Search over biaxial strain in the (0001) plane for a set volume per atom of Al7Sb2As2P3 (R3m)

Target: a volume per atom of 22.5 Å³ for Al7Sb2As2P3 (R3m), within 0.1 Å³. To get there, the biaxial strain in the (0001) plane is changed and each run is calculated in VASP with r2SCAN. Runs can be done only at -4.5, -3, -1.5 and 0 %.

At 0 % the result is 23.6 Å³. Current value too high. As stretching a crystal usually gives it more volume, -3 % is the setting to try now. It gives 22.5 Å³. This meets the target of 22.5 Å³. Search ends.